The target is a band gap of 2.072 eV for TaNbO5 (P2_1/m), within 0.020 eV, and the setting to find is the strain along [010] under uniaxial stress. The runs used PBE in Quantum ESPRESSO 7.5. We can only run the calculations at -2.4, -1.2, 0, +1.2 and +2.4 %.

At 0 %, the first run gives 1.891 eV. Since the result is too low and a single run shows no direction, I ran +1.2 % next. It gives 1.830 eV. The linear estimate from the last two runs is about -3.6 %. The closest setting available is -2.4 %, giving 2.147 eV. A linear estimate through the last two runs gives about -1.5 %. -1.2 % is the nearest setting there, with 2.077 eV. -1.2 % gives 2.077 eV, which meets the target. The search took four runs.